### Finding the pressure that gives Rb6BiAs (P4/mmm) a chosen lattice parameter a

Our goal: tune the pressure until the lattice parameter a of Rb6BiAs (P4/mmm) comes to 5.863 Å, to within 0.030 Å. Each run is a PBE calculation done in VASP. Keep in mind that runs are possible only at 0, 1.5, 3, 4.5 and 6 GPa, and at no other setting.

Starting at 0 GPa, we get 6.269 Å. The value so far is too high. We know that pressure usually shortens the lattice parameters, so the next setting should be on the side this points to. That is 1.5 GPa, and it gives 6.032 Å.

From the last two runs, a linear estimate says about 2.6 GPa. We go to 3 GPa, as close as we can get, and the result is 5.878 Å. Close enough, so no further runs are needed.